The question is which of 11 crystals of space group P3m1 has an elastic constant C12 of 67.8 GPa, within 6.0 GPa. The elastic constant C12 is calculated with PBEsol in the unnamed code, one candidate at a time. Previous calculations provide the mean nearest-neighbour distance for all candidates, as follows:

```
candidate    mean nearest-neighbour distance (Å)
Zn3TeSeS                                  2.4265
MgCu3Se2S2                                2.2814
Hg4Te2SeS                                 2.6702
TaMoCO                                    2.1644
Ta2VCN2                                   2.1559
MgCd5Te4Se2                               2.7247
AuPdSnSb                                  2.7524
YAlInN3                                   2.2346
AlGaInP3                                  2.3867
Rb2KTa2NbO9                               2.1052
Ga2In4As3N3                               2.2120
```

In earlier results for crystals of space group P3m1, the elastic constant C12 was mostly lower where the mean nearest-neighbour distance was larger. I took this as the guide for the search.

First candidate: Zn3TeSeS, giving 45.1 GPa.

The value is too low, so a smaller mean nearest-neighbour distance is needed. AlGaInP3, at 2.3867 Å, gives 49.0 GPa.

The last two results give a linear estimate of about 2.1948 Å for the mean nearest-neighbour distance. Among the remaining candidates, Ga2In4As3N3 is nearest at 2.2120 Å. It gives 66.5 GPa.

So this crystal is the one that was wanted, and no further candidates need to be checked.